Which of the films that contain tungsten has the wanted work function?

Which of 10 films that contain tungsten has a work function of 4.08 eV, within 0.04 eV? We calculate the work function for one candidate at a time with r2SCAN+SOC in the unnamed plane-wave code. Each candidate's mean nearest-neighbour distance has been calculated before, and the values are gathered here.

| candidate | crystal structure | film | mean nearest-neighbour distance (Å) |
|---|---|---|---|
| Ti2ReWSi2(10-10) | – | 8 Å, W at the surface | 2.490 |
| Zr2WSi2(100) | P4/mbm | 13.3 Å | 2.573 |
| Ta8W(100) | I4/mmm | 19.6 Å | 2.779 |
| WGe2(101) | I4/mmm | 9.2 Å | 2.638 |
| WB3(10-10) | R-3m | 7.5 Å | 1.817 |
| NbW(010) | Cmmm | 11.3 Å | 2.748 |
| Ta4W(100) | I4/m | 7.3 Å | 2.718 |
| Nb2W(001) | I4/mmm | 19.4 Å | 2.768 |
| Ta3WMo2(101) | P4/mmm | 9.1 Å | 2.690 |
| W3Mo(010) | Cmmm | 4.5 Å | 2.594 |

The choice is guided by earlier results for films that contain tungsten: those whose mean nearest-neighbour distance is larger mostly have a work function that is smaller.

We begin with W3Mo(010), whose work function comes out as 4.61 eV.

Since the result is above the target, the next candidate should have a larger mean nearest-neighbour distance. We pick Ta8W(100) (2.779 Å), which gives 3.81 eV.

A linear estimate through the two most recent results gives a mean nearest-neighbour distance of about 2.717 Å. Of the candidates still available, Ta4W(100) lies nearest at 2.718 Å, and its result is 4.06 eV.

This is the crystal we were looking for, so the search stops here.